At which pressure does the minimum optical phonon frequency of Al (P6_3/mmc) reach 95.71 cm⁻¹, within 0.50 cm⁻¹? MEAM calculations in LAMMPS 22 Jul 2025 answer this. Runs can be done only at 0, 1.5, 3 and 6 GPa.

The first run, at 6 GPa, gives 102.40 cm⁻¹. The first run used an end setting of the range and its result was too high, so only settings on one side remain. The next is 3 GPa, which gives 98.07 cm⁻¹. The linear estimate from the last two runs is about 1.4 GPa, so the next run is at 1.5 GPa, the closest available setting: 95.68 cm⁻¹. That meets the target 95.71 cm⁻¹ within the tolerance. Search complete after three runs.